At which shear strain between [110] and [001] does WSi2 (I4/mmm) attain a minimum optical phonon frequency of 258.42 cm⁻¹, to within 0.80 cm⁻¹? This was determined from PET-MAD-S 1.6 calculations performed with UPET. Calculations are available only at the following settings: 0, +1.5, +3 and +4.5 %.

We began at 0 %, which yields 273.52 cm⁻¹. A value above the target at the limiting setting restricted the search to the settings on the opposite side. Accordingly, +3 % was chosen for the second run, and it gave 264.84 cm⁻¹. From a linear estimate based on the last two runs, the target should be reached near +5.2 %. The run at +4.5 %, the nearest available setting, gives 258.14 cm⁻¹. With the target of 258.42 cm⁻¹ reproduced within the tolerance, the search is complete.